Using MS2 in VASP, we search for the share of Sn replaced by Ge at which the band gap of Sn3N4 (P6_3/m) comes to 0.31 eV, allowing a deviation of 0.06 eV. All structures enter these calculations after a prior relaxation with PBEsol. We can run the calculation only at 0, 16.7, 66.7, 83.3 and 100 %.

At 83.3 %, the starting point, the calculation yields 1.79 eV. Too high a value and only one run leave the direction open. A second calculation at 100 % returns 2.38 eV. Moving the wrong way on the last step, we switch to 16.7 %, on the other side, and find 0.47 eV. The last step goes the right way but not far enough, so we move on to 0 %. It gives 0.31 eV. With this value inside the tolerance, the search stops. It takes four runs in all.